The question here is at which strain along [001] under uniaxial stress the volume per atom of NaAlH2CO5 (Imma) reaches 9.724 Å³, within 0.005 Å³. Calculations with PBEsol in VASP are used to answer it. Runs are possible at -2, -1, 0, +1 and +2 % and at no other setting.

At -2 %, the first calculation gives 9.632 Å³.

So far the result is too low. It is known that stretching a crystal usually gives it more volume, and this points to 0 % as the next setting. That run gives 9.681 Å³.

The straight line through the last two points crosses the target at about +1.8 %. Running at +2 %, the closest available setting, gives 9.727 Å³.

This is within the tolerance, so the search ends here after three runs.